## Selecting one of the films that contain oxygen by its ionisation energy

Target: an ionisation energy of 8.12 eV ± 0.10 eV. Candidates: 11 films that contain oxygen. Method: PBEsol, CP2K, one candidate per run.

For each candidate, the mean nearest-neighbour distance is already available from previous calculations, as follows.

| candidate | crystal structure | film | mean nearest-neighbour distance (Å) |
|---|---|---|---|
| ZrGeO4(001) | I4_1/a | 7.9 Å | 1.851 |
| ZnO(110) | P4_2/mnm | 9.8 Å | 1.911 |
| BaSrSnO4(001) | – | 13 Å, Sr at the surface | 2.253 |
| GeO2(0001) | P3_221 | 7.6 Å | 1.773 |
| HfO2(001) | I4_1/amd | 5.2 Å | 2.039 |
| SrTa2O6(11-20) | P-31m | 10.6 Å | 1.967 |
| Ta2O5(010) | Cmmm | 13.1 Å | 1.918 |
| LuScO3(001) | C2/m | 5.9 Å | 2.091 |
| HfGeO4(100) | Cmmm | 12.9 Å | 1.918 |
| TiO2(001) | I4_1/amd | 4.8 Å | 1.919 |
| Ba2SnO4(001) | – | 13 Å, Ba at the surface | 2.274 |

Earlier work on films that contain oxygen shows that a larger mean nearest-neighbour distance is mostly found together with a lower ionisation energy, and this is used to direct the search.

The calculation of SrTa2O6(11-20), as first candidate, yields 7.83 eV.

Since the value lies below the target, TiO2(001) is chosen for its smaller mean nearest-neighbour distance of 1.919 Å. Its result is 6.18 eV.

The outcome for TiO2(001) runs counter to the expected tendency. Clearly more than the mean nearest-neighbour distance matters here. The search is continued. Since the value lies below the target, GeO2(0001) is chosen for its smaller mean nearest-neighbour distance of 1.773 Å. Its result is 8.17 eV.

This is the crystal that was sought, and the search ends.